Calculations with LDA in VASP, one candidate at a time, should find which of 10 crystals that contain bromine has a density of 3.30 g/cm³ within 0.09 g/cm³.

We start from the mean atomic mass of each candidate, which the table gives:

\begin{tabular}{lr}
\hline
candidate & mean atomic mass (u) \\
\hline
CsPbBr3 (Amm2) & 115.96 \\
Ca4GeBr4 (P-43m) & 61.40 \\
CsRbGa2BrCl5 (Imm2) & 61.50 \\
Mg2PbBiBr3 (P4/mmm) & 100.64 \\
CsRbIn2BrCl5 (Imm2) & 70.52 \\
Ca2IBr3 (P-6m2) & 74.46 \\
BaSrCuBrO2 (R-3m) & 66.73 \\
KPbIBrCl (Pmmm) & 97.71 \\
CsRbAl2BrCl5 (Imm2) & 52.95 \\
CsCdI2Br (Pmmm) & 115.80 \\
\hline
\end{tabular}

Earlier results for crystals that contain bromine guide the search. In these crystals, the density is mostly higher when the mean atomic mass is higher. For Mg2PbBiBr3, the first candidate, the calculated density is 5.73 g/cm³. Too high, so we pick a crystal with a lower mean atomic mass, namely CsRbAl2BrCl5 at 52.95 u. It yields 3.29 g/cm³. With this result, the search has found the crystal it needs.